The task is to find, among 9 crystals of space group P6_3/mmc, a crystal with a density of states near the Fermi level of 0.95 states/eV per atom, to within 0.02 states/eV per atom, calculating one candidate at a time with RPBE in SIESTA. All crystal structures had been relaxed with PBEsol before these calculations were run.

Each candidate's mean atomic mass is already available, as listed here:

| candidate | mean atomic mass (u) |
|---|---|
| FeRu3 | 89.8 |
| Zr2TiN | 61.1 |
| Zr2CrN | 62.1 |
| Ti3Sn | 65.6 |
| MnZn3 | 62.8 |
| MnIr3 | 157.9 |
| Zr2AlN | 55.9 |
| MnRu3 | 89.5 |
| Zr2VN | 61.8 |

Earlier results for crystals of space group P6_3/mmc show that a higher mean atomic mass mostly goes with a higher density of states near the Fermi level, and we use that to pick the next candidate.

1. Beginning with Zr2VN, we get a density of states near the Fermi level of 0.90 states/eV per atom.
2. Since that is too low, MnZn3, with a higher mean atomic mass of 62.8 u, is next. Result: 0.40 states/eV per atom.
3. Contrary to the rule of thumb, MnZn3 ends up further from the target. Clearly more than the mean atomic mass matters, but the search continues. Since that is too low, MnIr3, with a higher mean atomic mass of 157.9 u, is next. Result: 0.95 states/eV per atom.

This is the one we wanted, and the search ends after three runs.